### Which of the crystals that contain gallium has the wanted band gap

Among 15 crystals that contain gallium, find one with a band gap of 4.7 eV to within 0.1 eV. Each candidate needs its own PBEsol+D3(BJ) calculation in SIESTA 5.4.2.

From earlier calculations we have the formation energy of all candidates. The table lists them.

```
candidate	structure	formation energy (eV/atom)
Ga4SbAs2P	Amm2	-0.2040
Al4GaAs3N2	I-4m2	-0.4704
GaIn3P4	P-43m	-0.1791
Ga2InSb3	Imm2	-0.0429
GaIn4Sb5	Imm2	-0.0082
Ga3As2P	Imm2	-0.3080
Al3GaO6	R3	-2.9764
Ga2InN3	Cm	-0.5916
GaHgSbS	R3m	-0.3329
AlGa3P4	P-43m	-0.3928
GaSe	P6_3/mmc	-0.5502
GaSb	zinc blende	-0.0748
Ga2InN3	Imm2	-0.5822
GaAl3As4	P-43m	-0.3579
Ga2SeS	R3m	-0.6448
```

Earlier work on crystals that contain gallium helps here. In those crystals, the band gap mostly falls as the formation energy rises. So we pick candidates accordingly. First up is Ga4SbAs2P, with a result of 0.0 eV. Too low. The next candidate should have a lower formation energy. We take Al3GaO6 (-2.9764 eV/atom), which gives 4.7 eV. That matches 4.7 eV. The search ends after two runs.